Which of these 11 crystals that contain tellurium has an effective hole mass of 0.69 mₑ, within 0.02 mₑ? To answer that, the candidates were calculated one at a time with PBE in FLEUR. Before these calculations, the structures were relaxed with PBEsol, which is a different method from the one used for the values here.

The table below lists the minimum direct gap for each candidate, as known from earlier calculations.

\begin{tabular}{lrr}
\hline
candidate & structure & minimum direct gap (eV) \\
\hline
NaSbTe2 & P3m1 & 0.4 \\
BaTe2 & I4/mcm & 1.2 \\
ZnCd2Te2Se & P3m1 & 0.4 \\
NaCdCuTe2 & P-4m2 & 0.4 \\
K3TeF & Pm-3m & 2.6 \\
NaSbTeSe & P3m1 & 0.4 \\
MgHgTe2 & P3m1 & 0.3 \\
SnPb4Te5 & I4/mmm & 0.4 \\
PbTe & rock salt & 0.7 \\
ZnBeTeSe & P3m1 & 1.4 \\
Ba4GeTe4Se & R3m & 0.8 \\
\hline
\end{tabular}

A helpful pattern from earlier work on crystals that contain tellurium is that those with a larger minimum direct gap mostly have a larger effective hole mass. We can use that to decide which candidate to try.

1. The search begins with MgHgTe2. Its effective hole mass is 0.13 mₑ.
2. The result is below the target. I therefore moved to a crystal with a larger minimum direct gap, namely K3TeF (2.6 eV), which gives 0.68 mₑ.

This crystal is the answer, since its result is within the tolerance of the target.